**Search for the pressure that gives SbTe3 (R3m) a target Fermi velocity**

At which pressure does SbTe3 (R3m) have a Fermi velocity of 9.14 ×10⁵ m/s? A deviation of up to 0.07 ×10⁵ m/s is accepted. The search uses PBEsol calculations run in VASP. Calculations can be performed at 0, 2, 4 and 8 GPa and at no other setting.

Run 1: 4 GPa. Result: 8.19 ×10⁵ m/s. The value falls short of the target. One result does not fix the direction. A second run at 0 GPa yields 7.79 ×10⁵ m/s. The last step went the wrong way. The next run is at 8 GPa, on the other side. It gives 9.10 ×10⁵ m/s. The condition is fulfilled. No further runs are needed.